## Finding a crystal with a set Fermi velocity among crystals that contain palladium

Search over 12 crystals that contain palladium for a Fermi velocity of 3.4 ×10⁵ m/s, to within 0.2 ×10⁵ m/s. Calculations: vdW-DF-cx in VASP, one crystal at a time.

Previously calculated volume per atom per candidate:

| candidate | structure | volume per atom (Å³) |
|---|---|---|
| Pd2SnBi | P-6m2 | 21.0 |
| FeCoNiPd | Pmmm | 11.8 |
| FePd | CsCl type | 13.6 |
| AgPd | R-3m | 15.5 |
| NiPdPtRu | Pmmm | 13.5 |
| CuPd | R-3m | 13.2 |
| AuPd | R-3m | 15.9 |
| FePd | P4/mmm | 13.2 |
| PdPt | R-3m | 14.9 |
| Pd2BiAs | P-6m2 | 19.8 |
| FePd | R-3m | 13.3 |
| Pd2BiSb | P-6m2 | 21.3 |

Guide for the search: among crystals that contain palladium, the volume per atom and the Fermi velocity have mostly risen together in earlier results, a larger volume per atom going with a higher Fermi velocity.

The first crystal calculated is FePd (R-3m), giving 3.8 ×10⁵ m/s.

Going to a smaller volume per atom because the value is too high: CuPd, volume per atom 13.2 Å³, result 6.3 ×10⁵ m/s.

This went the wrong way. CuPd does not follow the rule, so there is more to it than the volume per atom. Search continues. Since the last result is too high, tried FeCoNiPd (a smaller volume per atom, 11.8 Å³) and got 3.5 ×10⁵ m/s.

This crystal meets the target of 3.4 ×10⁵ m/s. Search ended after three runs.